**Share of La replaced by Y needed to reach a target density in La2Zr2O7 (Fd-3m)**

For La2Zr2O7 (Fd-3m), the question is which share of La replaced by Y gives a density of 5.90 g/cm³, within 0.03 g/cm³. Calculations with PBE, run in CP2K 2026.2, are used to answer it. The data set covers the settings 0, 25, 50, 75 and 100 % and no others.

At 25 %, the starting point, the result is 5.78 g/cm³.

The value falls short of the target, but from one run the direction cannot be known. A second run at 0 % gives 5.91 g/cm³. This is close enough to 5.90 g/cm³ to stop, after two runs in total.